We set out to find which strain along [001] under uniaxial stress gives VO2 (Pnma) a transverse strain of -0.25 %, within 0.06 %, by calculating with PBEsol in the unnamed plane-wave code. The calculations can only be run at a fixed set of settings, however: -2, -1, +1 and +2 %.

The first run, at -2 %, gives 0.62 %. Because a crystal that is stretched in one direction usually shrinks across it, a value that is too high points towards -1 %. Running that setting yields 0.41 %. A linear estimate from the last two runs points to roughly +2.1 %, so the next run is at +2 %, the nearest available, giving -0.53 %. If the last two results are joined by a straight line, the target lies at about +1.1 %. The nearest setting available, +1 %, gives -0.27 %. The result is within the tolerance, so the search finishes after four runs.

The table that follows brings together every run mentioned so far, in the order in which it was made.

| strain (%) | transverse strain (%) |
|---|---|
| -2 | 0.62 |
| -1 | 0.41 |
| 2 | -0.53 |
| 1 | -0.27 |